The question is at which biaxial strain in the (001) plane the volume per atom of Ta5NbSb2 (P-4m2) reaches 18.49 Å³, within 0.05 Å³. I approached it with PET-OMAD-S calculations in UPET 0.3.1. The available settings are limited to -2, -1, 0, +1 and +2 %, so the answer has to be taken from among these.

At 0 %, the calculation gives 17.98 Å³. At this point the result is too low. It is known that stretching a crystal usually gives it more volume, so the search moves to +1 %. This gives 18.23 Å³. Drawing a straight line through the two most recent points puts the target near +2.0 %, so the next run is at +2 %, the closest setting available, and it yields 18.48 Å³. This agrees with 18.49 Å³ within the tolerance, so no further runs are needed.